Search among sheets that contain sulfur for a target effective hole mass

Target: an effective hole mass of 0.28 mₑ, within 0.01 mₑ. Candidates: 10 sheets that contain sulfur. Method: PBEsol in GPAW 26.7.0, one candidate per run. All calculations used geometries relaxed beforehand with PBE.

Values of band gap for each candidate, from earlier calculations, are listed below.

| candidate | band gap (eV) |
|---|---|
| PbS | 1.395 |
| Hf2SnSeS5 | 0.710 |
| ZrHfTiS6 | 0.707 |
| Hf2PtSeS5 | 1.058 |
| ZrTiSnS6 | 0.468 |
| Ge6SnPbSe5S3 | 0.975 |
| Hf2TiSeS5 | 0.387 |
| ZrHf2SeS5 | 0.927 |
| ZrTiPtS6 | 0.870 |
| Pb4S3O | 0.954 |

Earlier results for sheets that contain sulfur show that those with a larger band gap mostly have a larger effective hole mass. This guides the choice of candidates. Starting with Hf2TiSeS5, the result is 0.21 mₑ. The result falls short of the target. The next candidate has a larger band gap: ZrHfTiS6 (0.707 eV), which gives 0.21 mₑ. Too low. Moving to a larger band gap, the next run is Ge6SnPbSe5S3 (band gap 0.975 eV), with a result of 0.39 mₑ. A straight line through the last two results puts the target at a band gap of about 0.811 eV. Of the remaining candidates, ZrTiPtS6 comes nearest (0.870 eV), and it gives 0.42 mₑ. The result for ZrTiPtS6 moved away from the target, contrary to the rule of thumb, so the band gap is not the only factor. The search continues. Since the value is above the target, Hf2SnSeS5 is chosen next for its smaller band gap of 0.710 eV. It yields 0.28 mₑ. This meets the target of 0.28 mₑ, so the search ends with this crystal after five runs.